The task is to find, among 11 crystals of space group I4mm, one whose volume per atom is 23.322 Å³ to within 0.800 Å³. Each candidate is calculated in turn with PET-MAD-S 1.6 in UPET 0.3.1. To guide the search, we use the mean atomic mass of each candidate, which is already available:

| candidate | mean atomic mass (u) |
|---|---|
| BaCuPbO4 | 67.4 |
| ZrHf2Nb2N5 | 70.4 |
| Zn5Sn7 | 96.5 |
| LaSc4Al2N7 | 33.6 |
| ZrHfNbN3 | 67.4 |
| Zn5TeSe2S2 | 67.7 |
| Mg5TeSe2S2 | 47.1 |
| CdSn4Te4Se | 117.7 |
| Cs2TeICl5 | 77.5 |
| Sc3AlInN5 | 34.7 |
| Zr3Hf4C3N4 | 77.1 |

Earlier calculations on crystals of space group I4mm show that the volume per atom mostly increases with the mean atomic mass. This rule, which we apply only to crystals of space group I4mm, guides the choice. A calculation for BaCuPbO4 comes first and yields 14.018 Å³. The result is below the target. The next candidate should have a higher mean atomic mass, so we take Zn5Sn7 (96.5 u) and obtain 23.022 Å³. We have found the crystal we were looking for, which ends the search.